The task was to find the strain along [0001] under uniaxial stress that brought the volume per atom of InAgAu2Sn (P3m1) to 22.81 Å³, within 0.01 Å³. Calculations were done with PET-OMat-S in UPET. Runs were possible only at 0, +1.5, +3 and +4.5 %.

We started at +4.5 %, which gave 22.94 Å³. So far the value had been too high. As stretching a crystal usually gives it more volume, the search continued at +3 %, where the result was 22.87 Å³.

A linear estimate from the last two runs put the target near +1.7 %, so we ran at +1.5 %, the closest setting available. It gave 22.81 Å³. That result lay close enough to the target of 22.81 Å³, so no further runs were made.

The following table records each run in the sequence in which it was performed.

```
strain (%)  volume per atom (Å³)
4.5                        22.94
3                          22.87
1.5                        22.81
```